Using WC in GPAW 26.7.0, we go through 9 crystals of space group I-4m2 one by one, looking for an effective electron mass of 0.36 mₑ within 0.01 mₑ. Before these calculations, all structures were relaxed with PBEsol.

We already have the band gap for all candidates from earlier calculations. Here they are:

| candidate | band gap (eV) |
|---|---|
| BeCd2Te2Se | 0.92 |
| Ga2InAs2P | 0.36 |
| Cu2AgI3 | 1.02 |
| Al2GaSbP2 | 0.92 |
| GaIn2P3 | 0.78 |
| Al2GaP2N | 0.39 |
| ZnCd2Te2Se | 0.57 |
| BaSrCu4O4 | 1.60 |
| GeSnO4 | 1.23 |

For crystals of space group I-4m2, earlier calculations suggest that the band gap and the effective electron mass tend to rise together: a larger band gap mostly means a larger effective electron mass. That guides which candidate to try. To start, we calculate Ga2InAs2P and get 0.03 mₑ. Too low a value calls for a larger band gap. The candidate GeSnO4, with 1.23 eV, is calculated next and gives 0.22 mₑ. Below the target. BaSrCu4O4 has a larger band gap, 1.60 eV, and gives 0.36 mₑ. So this is the one, and no further candidates need checking.